Crystals of space group C2/m: selection by formation energy

Candidates: 17 crystals of space group C2/m. Target formation energy −2.1582 eV/atom ± 0.1000 eV/atom. One calculation per candidate, r2SCAN+rVV10, the unnamed code. Mean atomic mass is available for every candidate:

```
candidate   mean atomic mass (u)
Ta8Nb2C5                  112.90
Ta8Nb2Ge5                 133.10
Ga3SeS2                    58.71
TaPt5                     192.73
Pb7SeS6                   122.98
Sc6AlN7                    28.20
Sr4MnCuO6                  47.08
WMoTe4                    131.70
Ba2LaNbO6                  60.25
YSc5N6                     33.14
ScAl3Ga2N6                 29.12
In4Sb2Te8S                117.04
Sb4Te3S3                   96.60
Ta8Nb2Si5                 118.26
CoRu5Sn6                  106.38
HfTiO4                     48.39
Nb4Ag2O11                  44.90
```

Previous results for crystals of space group C2/m: higher mean atomic mass, mostly higher formation energy. Used to order the candidates.

First candidate: Ga3SeS2. Formation energy: −0.7711 eV/atom. Too high, so the search moves to a lower mean atomic mass. Sc6AlN7, with 28.20 u, gives −2.1103 eV/atom. Accepted as the crystal looked for. Total: two runs.